Among 9 crystals that contain germanium, we seek one whose band gap equals 0.57 eV within 0.10 eV, evaluating the candidates one after another with r2SCAN in VASP 6.6.1.

The mean nearest-neighbour distance of each candidate is known from earlier calculations and is listed in the following table.

| candidate | structure | mean nearest-neighbour distance (Å) |
|---|---|---|
| MgMn6Ge3Sn3 | P-6m2 | 2.650 |
| SiGe2PbO8 | Cmmm | 1.872 |
| Ge2SnO6 | C222 | 1.753 |
| Cu4Hg2GePbSe2S6 | Cm | 2.346 |
| Mn8Co4SiGe3 | P-43m | 2.542 |
| Ag2GeS3 | Cmc2_1 | 2.309 |
| Hg2Ge2N3Cl3 | R3 | 2.138 |
| Mg8SiGe3 | Pm-3m | 2.748 |
| SiGe3O8 | Pmm2 | 1.830 |

Among crystals that contain germanium, a larger mean nearest-neighbour distance has mostly gone with a smaller band gap in earlier results, which helped direct the search. Starting with SiGe2PbO8, the calculated band gap is 1.22 eV. To bring the result down, we choose a crystal with a larger mean nearest-neighbour distance, Hg2Ge2N3Cl3 at 2.138 Å, which gives 0.55 eV. With 0.55 eV, Hg2Ge2N3Cl3 meets the target of 0.57 eV, and the search ends after two runs.